**Search over pressure for a chosen mean nearest-neighbour distance of Cd2SbBr (P3m1)**

This search looks for the pressure at which the mean nearest-neighbour distance of Cd2SbBr (P3m1) equals 2.7766 Å within 0.0010 Å. Each run is a PBE+D3(BJ) calculation in VASP 6.6.1. The workflow only runs at a fixed set of settings, so I can choose among 0, 2, 4 and 8 GPa and no other values.

The run at 0 GPa comes first and gives 2.8403 Å.
At this point the result was too high. It is known that pressure usually brings the atoms closer together, so the next run used 4 GPa and gave 2.7797 Å.
The change helped but not enough. Going on to 8 GPa, I get 2.7772 Å.
That is within the tolerance, so the search stops here.